Here the task is to find, among 13 gallium vacancies, a crystal with a defect formation energy of 2.3 eV, within 0.3 eV. The defect formation energy is calculated in SevenNet with SevenNet-0, candidate by candidate.

From earlier calculations, the outward shifts of the neighbours of the candidates are as follows.

| candidate | crystal structure | defect | mean outward shift of neighbours (Å) |
|---|---|---|---|
| GaAl3N4 | Cm | Ga vacancy, −2.25% biaxial strain in the (001) plane, cell of 31 atoms | 0.382 |
| YGa5Co | P4/mmm | Ga vacancy (12-fold site), cell of 27 atoms | -0.050 |
| AlGa2N3 | Imm2 | Ga vacancy, cell of 29 atoms | 0.122 |
| Lu3GaO6 | R-3 | Ga vacancy (site 2 of 2), cell of 39 atoms | 0.156 |
| GaIn3N4 | P-43m | Ga vacancy, cell of 31 atoms | 0.348 |
| Al3GaO6 | R3 | Ga vacancy, cell of 39 atoms | 0.137 |
| GaB3P4 | P-43m | Ga vacancy, cell of 31 atoms | -0.304 |
| Ga3Co2Ir | P4/mmm | Ga vacancy (next to 8 Co and 6 Ga), cell of 23 atoms | -0.016 |
| TiGa | P4/mmm | Ga vacancy, cell of 31 atoms | -0.010 |
| Al3GaSb3As | R3m | Ga vacancy, cell of 31 atoms | -0.217 |
| GaIn2Sb3 | P3m1 | Ga vacancy, cell of 23 atoms | -0.199 |
| AlGaIn2N4 | I-4 | Ga vacancy, cell of 31 atoms | 0.178 |
| Ga3InO6 | R3 | Ga vacancy (site 2 of 3), cell of 39 atoms | 0.177 |

Among gallium vacancies, a larger outward shift of the neighbours has mostly gone together with a higher defect formation energy in earlier results, and the choice of candidates follows this trend.

1. The first candidate is the Ga vacancy in Al3GaSb3As, whose defect formation energy comes out as 1.2 eV.
2. Since the value is too low, the Ga vacancy in YGa5Co is chosen next for its larger outward shift of the neighbours of -0.050 Å. It yields 0.7 eV.
3. The result for the Ga vacancy in YGa5Co moved away from the target, against the rule of thumb, so the outward shift of the neighbours is not all that counts. The search goes on. To raise the value, a crystal with a larger outward shift of the neighbours is needed. The Ga vacancy in TiGa, with -0.010 Å, gives 2.2 eV.

The result agrees with 2.3 eV within the tolerance, which identifies this crystal as the one sought.